### Screening crystals of space group P-6m2 by density

The task is to find which of 16 crystals of space group P-6m2 has a density of 8.571 g/cm³, within 0.300 g/cm³. The density is calculated for one candidate at a time, with PBEsol in VASP 6.6.1. The mean atomic mass needs no calculation here. The known values are listed below.

| candidate | mean atomic mass (u) |
|---|---|
| K3Br2Cl | 52 |
| Fe6SnBi | 83 |
| ScTi6V | 48 |
| BaSrV2O6 | 42 |
| Sr2Ag2TeC | 88 |
| Al2CdSnO6 | 38 |
| Rb6CuAuO2 | 81 |
| Sc2AlInO6 | 33 |
| HfTiNi6 | 72 |
| Hf3TiN4 | 80 |
| Ni4PtGe | 84 |
| Ti3TaNb2C6 | 49 |
| LaMgGa | 78 |
| CuIr3 | 160 |
| Co2Pd2SiGe | 72 |
| ZrRuN2 | 55 |

Among crystals of space group P-6m2, a higher mean atomic mass mostly goes with a higher density. Earlier results show this. The choice of candidate follows from it.

1. The search starts with Hf3TiN4. The result is 12.215 g/cm³.
2. That is too high. The next candidate has a lower mean atomic mass. It is ZrRuN2, with a mean atomic mass of 55 u. It gives 8.485 g/cm³.

That is the crystal looked for. No further candidates are needed.